In this exercise, the band gap of 9 crystals of space group P-4m2 is calculated one candidate at a time, using PBE+SOC in GPAW, until one comes within 0.04 eV of 0.39 eV. The geometries come from an earlier relaxation with PBEsol.

The table below lists the mean atomic mass of each candidate, which is already known.

```
candidate  mean atomic mass (u)
SiSnC2                    42.70
ScNbO4                    33.64
NbSnC2                    58.91
ZrSnC2                    58.49
GaAlAs2                   61.64
GaInAsP                   72.61
HfSnS4                    70.91
TaSnC2                    80.92
Ga2PN                     46.11
```

Among crystals of space group P-4m2, a higher mean atomic mass has mostly gone with a smaller band gap in earlier results. This helps us decide which candidate to try.

First, ScNbO4 is calculated, giving a band gap of 1.88 eV. The value lies above the target, and the next choice is therefore GaInAsP, with a higher mean atomic mass of 72.61 u. Its result is 0.38 eV. That matches the target of 0.39 eV within the tolerance, and the search is complete after two runs.